Which crystal, of 11 crystals that contain bromine, reaches an elastic constant C12 of 4.5 GPa, within 1.0 GPa? Candidates are calculated singly with SevenNet-l3i5 in SevenNet 0.13.0. Known values of the formation energy, from earlier calculations:

```
candidate           structure  formation energy (eV/atom)
Mg2SnPBr3              P4/mmm                       -0.91
ZnHgAsBr                 P3m1                       -0.28
MoTeBr                  F-43m                       -0.41
Cs2TiI3Br3                R3m                       -1.45
Cs2RbBr3               I4/mmm                       -1.86
Cs4NbGaBr12              R-3m                       -1.40
LiCuBr2                P4/mmm                       -0.87
Cu2H3BrO3                R-3m                       -0.72
CoHgAsBr                 P3m1                       -0.04
KAgBr2                  P-3m1                       -1.09
KPbBr3       cubic perovskite                       -1.29
```

In earlier results for crystals that contain bromine, formation energy and elastic constant C12 mostly rise together. A candidate with a higher formation energy is therefore expected to have a higher elastic constant C12.

1. The first candidate is MoTeBr, with an elastic constant C12 of 32.9 GPa.
2. Since the value is too high, Cs2TiI3Br3 is tried next for its lower formation energy of -1.45 eV/atom. It gives 5.1 GPa.

This crystal meets the target of 4.5 GPa, and the search ends after two runs.